# Worked example: the biaxial strain in the (001) plane at which CaHf2O5 (Cmcm) reaches a given band gap

We wish to know the biaxial strain in the (001) plane at which the band gap of CaHf2O5 (Cmcm) comes to 5.30 eV, give or take 0.01 eV. Calculations with r2SCAN, carried out in VASP, will settle the question. The settings at which a run can be made are -1.5, -0.75, 0, +0.75 and +1.5 %, and none besides.

At -0.75 % the calculation gives 5.44 eV. The value is above the target. One run alone does not show the direction to move in, so we try -1.5 % next and obtain 5.48 eV. The straight line through the last pair of points crosses the target at about +1.88 %, so the next run is at +1.5 %, the nearest setting. It yields 5.19 eV.

Since the target falls between the values found at -0.75 % and +1.5 %, we try +0.75 %, which sits between them, and obtain 5.29 eV. This is within the tolerance, so the search stops here. To hit 5.30 eV exactly, interpolation between the runs points to a setting of about +0.650 %.